Which share of P replaced by As gives Al2B3P5 (Cm) the right estimated Vickers hardness

We want to find the share of P replaced by As at which Al2B3P5 (Cm) has an estimated Vickers hardness of 11.5 GPa, give or take 0.1 GPa. To get there, we run PET-MAD-S 1.6+D3(BJ) in UPET. We can only run it at 40, 60, 80 and 100 %, so those are the settings to pick from.

First try: 100 %, which gives 11.1 GPa. Too low on the first try, and that was at the end of the range, so there is nothing further in that direction. We go to 80 %, which comes out at 11.2 GPa. Right direction, not enough. Next we try 40 %, further along, and get 12.1 GPa. From a straight line through the last two runs, the target should be around 67 %. We run at 60 %, the nearest available setting, and get 11.5 GPa. That's within the tolerance of the target, so we can stop here.